**Worked exercise: setting the minimum direct gap of Li3LaSeC (P3m1) through the thickness of a film with (11-20) faces**

We wanted to find the thickness of a film with (11-20) faces at which the minimum direct gap of Li3LaSeC (P3m1) came to 1.20 eV, within 0.02 eV, and answered this with PBE calculations in Quantum ESPRESSO. Only 4, 6.1, 8.1 and 10.1 Å were open to calculation, so the answer had to be chosen from among these values.

We began at 6.1 Å and obtained 1.02 eV. The value was too low. Since one run could not tell us the direction, we tried 8.1 Å next and obtained 1.15 eV. That step moved in the right direction but fell short, so we went on to 10.1 Å and obtained 1.19 eV. The result was close enough to 1.20 eV, within the tolerance, and the search stopped here.